Which of these 11 crystals that contain indium reaches a minimum optical phonon frequency of 56.3 cm⁻¹, within 4.0 cm⁻¹? Candidates are calculated singly with PET-OMAD-S in UPET.

Below, bulk modulus for each candidate, taken from earlier calculations.

```
candidate      structure  bulk modulus (GPa)
In4SbAs3           I-42m                50.9
YAl2InN4            C2/m               194.6
Ga2In5N7             R3m               139.5
Ga2InSb3            Imm2                45.4
AlGaInAs3           Imm2                61.1
AlGaInSb3           Imm2                45.8
InNiSb      half-Heusler                89.3
Al2InSb2As          P3m1                50.1
YSc3InN5            Imm2               184.8
YSc3In3N7            R3m               180.9
AlIn2SbAs2          P3m1                51.1
```

Guide: in earlier results for crystals that contain indium, the minimum optical phonon frequency is mostly higher where the bulk modulus is higher.

The search begins with Ga2InSb3, giving 40.8 cm⁻¹.

This is too low, so a crystal with a higher bulk modulus comes next: AlGaInAs3, with a bulk modulus of 61.1 GPa. It gives 53.9 cm⁻¹.

This crystal meets the tolerance and ends the search.